Among 15 crystals that contain strontium, I searched for one whose elastic constant C12 is 38 GPa to within 6 GPa. Each candidate was calculated separately with SevenNet-l3i5 in SevenNet 0.13.0.

The table below gives the mean nearest-neighbour distance of each candidate, taken from earlier calculations.

```
candidate   structure  mean nearest-neighbour distance (Å)
SrZn2CO          P3m1                               2.1985
SrCaMo2O8         I-4                               1.9296
SrZrNi4Si4       P4mm                               2.4227
SrNb2PbO6      P4/mmm                               2.2071
Sr6GaBiO2      P4/mmm                               2.7995
BaSrTi2O6         R3m                               2.0577
Sr2Sc2As2C      P-6m2                               2.6682
SrSiB12        P4/mmm                               1.8734
Sr2AsF         P4/mmm                               2.7206
SrGa2Ge2O8        P-3                               1.8276
Sr2Fe2O5       P4/mmm                               2.0883
SrCoNiAs2       I-4m2                               2.5394
SrFeCO2        P4/mmm                               2.0900
Sr2NiCuP2       P-6m2                               2.6104
BaSrIN            R3m                               2.9310
```

For crystals that contain strontium, earlier results show that a larger mean nearest-neighbour distance mostly goes with a lower elastic constant C12, and I choose the next candidate on that basis. I began with Sr2NiCuP2, whose elastic constant C12 I calculated as 50 GPa. Since the value exceeds the target, I took Sr2Sc2As2C, whose mean nearest-neighbour distance is larger at 2.6682 Å. The result was 61 GPa. Against the rule of thumb, Sr2Sc2As2C moved away from the target. Since the mean nearest-neighbour distance does not decide everything, I carried on. To bring the value down, I picked Sr2AsF, with a larger mean nearest-neighbour distance (2.7206 Å), and got 37 GPa. This is the crystal the search was meant to find, and no further candidates need checking.